Searching crystals that contain arsenic for a target effective electron mass

Which of 12 crystals that contain arsenic has an effective electron mass of 0.545 mₑ, within 0.020 mₑ? The effective electron mass is calculated for one candidate at a time with PBE in VASP.

Earlier calculations give the band gap of each candidate:

| candidate | band gap (eV) |
|---|---|
| Ga5As4P (I-4m2) | 0.40 |
| Ga3AsP2 (I-4m2) | 1.05 |
| K4Ag2SbAs (Amm2) | 1.13 |
| Al3Ga4As7 (R3m) | 0.60 |
| KNaTaAsO6 (F-43m) | 1.98 |
| Al2GaIn5As2P6 (Cm) | 0.41 |
| Al4As3P (Amm2) | 1.34 |
| NbPb2AsO6 (Amm2) | 1.73 |
| Ga4AsP3 (Amm2) | 1.10 |
| CrCuAsBr (R3m) | 0.49 |
| RbKMg4As2S2 (C222) | 0.96 |
| Al5GaInAs6P (Cm) | 1.13 |

Earlier results for crystals that contain arsenic show that those with a larger band gap mostly have a larger effective electron mass. This guides the choice among the candidates. We begin with Al2GaIn5As2P6. Its effective electron mass comes out as 0.056 mₑ. To raise the result, we choose Al4As3P, whose band gap of 1.34 eV is larger. The calculation gives 0.310 mₑ. Too low. The next candidate should have a larger band gap, so we take NbPb2AsO6 (1.73 eV). Its result is 0.545 mₑ. This result lies within the tolerance, which identifies the crystal being searched for.